Calculations with r2SCAN in VASP 6.6.1, one candidate at a time, should find which of 10 crystals that contain nitrogen has an estimated Vickers hardness of 8.05 GPa within 0.50 GPa.

The following table collects the formation energy of the candidates, as earlier calculations give it.

```
candidate     structure  formation energy (eV/atom)
Al3P2N             P3m1                       -0.73
AlN            wurtzite                       -1.69
In2PN             P-4m2                       -0.09
Ga6AsN5            P31m                       -0.48
GaIn3N4              Cm                       -0.23
InN         zinc blende                       -0.11
AlGaPN             Pmm2                       -0.63
InB3N4            P-43m                       -0.30
Al4GaAs3N2        I-4m2                       -0.56
Al4PN3            P-43m                       -1.14
```

To choose among the candidates, the search uses what earlier results show for crystals that contain nitrogen, namely that a higher formation energy mostly comes with a lower estimated Vickers hardness.

1. For Ga6AsN5, the first candidate, the calculated estimated Vickers hardness is 13.98 GPa.
2. Too high, so we pick a crystal with a higher formation energy, namely In2PN at -0.09 eV/atom. It yields 5.93 GPa.
3. The last two points, on a straight line, place the target near a formation energy of -0.19 eV/atom. We choose GaIn3N4, whose formation energy of -0.23 eV/atom comes closest, and obtain 9.84 GPa.
4. A straight line through the last two results puts the target at a formation energy of about -0.17 eV/atom. Among the crystals left, InN comes nearest with -0.11 eV/atom, and it gives 8.24 GPa.

The crystal thus fulfils the condition, and the search ends after four runs.